The question here is at which biaxial strain in the (10-10) plane the density of ZrGe2SnO6 (R3m) reaches 5.300 g/cm³, within 0.009 g/cm³. I answered it with LAK calculations in VASP. The set of possible settings is -1, 0, +1 and +2 %, and no others can be run.

The search begins at 0 %. Here the result is 5.238 g/cm³. So far the result is too low. Since stretching a crystal usually lowers its density, the next setting should be −1 %. The run with −1 % gives 5.299 g/cm³. This is within the tolerance. The search is complete.